Screening crystals with the rutile structure by lattice parameter a

This part of the data set looks for a crystal among 15 crystals with the rutile structure whose lattice parameter a is 5.311 Å, to within 0.100 Å. Candidates are calculated one after the other with PET-OMAD-S in UPET.

Each candidate's mean atomic mass was already known, and these values are collected below.

| candidate | mean atomic mass (u) |
|---|---|
| RhO2 | 44.97 |
| GeO2 | 34.88 |
| RhSe2 | 86.95 |
| CaCl2 | 36.99 |
| PbO2 | 79.73 |
| SnBr2 | 92.84 |
| SiO2 | 20.03 |
| NbO2 | 41.63 |
| NbS2 | 52.34 |
| PtO2 | 75.69 |
| PbBr2 | 122.34 |
| RuPb2 | 171.82 |
| SnO2 | 50.24 |
| VO2 | 27.65 |
| PbCl2 | 92.70 |

Earlier results for crystals with the rutile structure show that those with a higher mean atomic mass mostly have a larger lattice parameter a, and this guided the choice of candidates.

For GeO2, the first crystal tried, the result is 4.427 Å. The result is too low. A crystal with a higher mean atomic mass is chosen next, namely PtO2, with 75.69 u, and the calculation gives 4.505 Å. To bring the value up, the search turns to SnBr2, which has a higher mean atomic mass of 92.84 u. Its result is 6.998 Å. According to a linear estimate based on the last two results, a mean atomic mass of about 81.23 u should meet the target. Of the remaining candidates, PbO2 lies closest at 79.73 u, and the calculation returns 5.013 Å. From a straight line through the previous two points, the target should correspond to a mean atomic mass of about 81.70 u. The candidate nearest to this is RhSe2, with 86.95 u, which gives 5.565 Å. The search therefore closed without finding a suitable crystal. Both the rule that guided it and the values obtained so far suggest a mean atomic mass between 79.73 u and 86.95 u, yet none of the candidates still untried lies within those bounds. The value for RhSe2, 5.565 Å, was the closest one reached.